Using SIESTA 5.4.2 with LDA, we search for the biaxial strain in the (110) plane at which InSb (zinc blende) has a strain normal to the plane of −1.1 %, to within 0.1 %. Runs can be done at -1.6, -0.8, +0.8 and +1.6 %, but not at any setting in between or beyond.

The search begins at −1.6 %, with a result of 1.3 %. The current result is too high. Given that a crystal that is stretched in a plane usually gets thinner across it, the setting −0.8 % is the sensible next step, and it yields 0.6 %. Drawing a straight line through the last two points puts the target near +1.14 %, so we run at +0.8 %, the closest setting available, and get −0.6 %. A linear estimate from the last two runs points to about +1.47 %. We use +1.6 %, the nearest setting we can run, and obtain −1.1 %. That falls close enough to −1.1 %, and the search is done.